## Si (diamond): finding the right thickness of a hydrogen-capped film with (001) faces for a target band gap

Looking for the thickness of a hydrogen-capped film with (001) faces that puts the band gap of Si (diamond) at 1.79 eV to within 0.05 eV, using PBE calculations in CP2K 2026.2. Structures come from an earlier relaxation with PBEsol. The available settings are limited to 4.1, 6.8, 9.5 and 12.2 Å, and the answer must be sought among these.

We started at 12.2 Å and got 1.22 eV. First run was at the edge of the available settings, and the value fell short. That leaves only settings on one side to try. Running 6.8 Å next: 1.80 eV. Close enough to 1.79 eV, so we're done.